Using VASP at the PBE level, we searched for the share of In replaced by Al giving In4As3P (Pmm2) a mean nearest-neighbour distance of 2.4540 Å, within 0.0070 Å. Calculations can only be run at the following settings: 0, 25, 50, 75 and 100 %.

Starting at 50 %, we obtain 2.4985 Å. Too high, but a single run gives no direction, so we added a run at 0 %. It gives 2.6343 Å.

Linearly, the target should lie near 66 %. The closest setting available is 75 %, and it gives 2.4541 Å. Close enough to 2.4540 Å, so the search is complete.